We ask at which biaxial strain in the (001) plane the volume per atom of Si2Ge2Sn (Cm) reaches 24.748 Å³, within 0.020 Å³, and answer with GFN1-xTB calculations in tblite 0.8.0. We restrict the search to 0, +0.5, +1 and +1.5 %, since these are the only settings at which a run is possible.

Our first setting is 0 %. It gives 24.635 Å³. The value so far is too low. Since stretching a crystal usually gives it more volume, we move to +0.5 %, which gives 24.761 Å³. We are now within the tolerance, so no further run is needed. The search takes two runs in total. Exactly 24.748 Å³ corresponds, by interpolation between the runs, to about +0.448 %.